The aim is to identify which of 12 crystals with the fcc structure has a Young's modulus of 34.80 GPa, within 4.00 GPa. The Young's modulus is calculated for one candidate at a time, using PET-MAD-S 1.6 in UPET. Earlier calculations provide the mean nearest-neighbour distance for every candidate, as summarised in the following table.

| candidate | mean nearest-neighbour distance (Å) |
|---|---|
| Al | 2.8243 |
| Cu | 2.5308 |
| Ag | 2.9121 |
| Lu | 3.4190 |
| Sc | 3.2987 |
| Ga | 2.9320 |
| Ir | 2.7241 |
| Pd | 2.7615 |
| Li | 3.0955 |
| Zr | 3.2208 |
| Pt | 2.7935 |
| Ti | 2.9270 |

Earlier results for crystals with the fcc structure show that those with a larger mean nearest-neighbour distance mostly have a lower Young's modulus. This relation is used to guide the choice of candidates. The first candidate is Cu, whose Young's modulus comes out as 119.41 GPa. Since the result exceeds the target, the next candidate should have a larger mean nearest-neighbour distance. Ir, at 2.7241 Å, is selected and yields 446.59 GPa. Against the expected trend, Ir lies further from the target than before. The mean nearest-neighbour distance evidently does not determine the result alone, and the search proceeds. As the result is too high, a candidate with a larger mean nearest-neighbour distance is taken next. For Sc (3.2987 Å), the calculation gives 52.29 GPa. A linear estimate from the two most recent results puts the target near a mean nearest-neighbour distance of 3.3242 Å. The nearest remaining candidate is Lu (3.4190 Å), which yields 37.25 GPa. This is the crystal that was sought, and the search concludes here.